The aim is the share of Cu replaced by Ag at which GaCu6Sn (P-6m2) has a volume per atom of 14.60 Å³, within 0.20 Å³. Runs with PBEsol in the unnamed code are used to find it. The available settings are limited to 0, 33.3, 66.7, 83.3 and 100 %.

A first calculation at 83.3 % yields 16.65 Å³. Since the value is too high and its trend unknown, the next run goes to 100 % and gives 17.31 Å³.

A linear estimate points to roughly 31 %, so the next run is at the nearest setting, 33.3 %. It gives 14.48 Å³. The value is close enough to the target, so no further run is needed. The search took three runs.